A refractive index of 2.381, to within 0.030, is sought among 9 crystals of space group P4/mmm. Each candidate in turn is calculated with PBE in VASP.

Earlier calculations provide the minimum direct gap of every candidate, as listed in the following table.

```
candidate  minimum direct gap (eV)
Zr2SnPbO6                      2.1
BaCdF4                         4.0
SrCdF4                         4.1
CsNaTa2O6                      2.2
K2PtCl4                        1.8
KLaSn2O6                       1.7
RbNaTa2O6                      2.3
CaCdF4                         4.2
Li2TaNbO6                      2.1
```

Previous work on crystals of space group P4/mmm shows that a larger minimum direct gap usually goes with a lower refractive index. Within crystals of space group P4/mmm, this serves as a guide when choosing which candidate to calculate.

The first candidate is SrCdF4, with a refractive index of 1.581.

Too low, so the search moves to a smaller minimum direct gap. CsNaTa2O6, at 2.2 eV, yields 2.410.

The crystal sought has therefore been found, after two runs.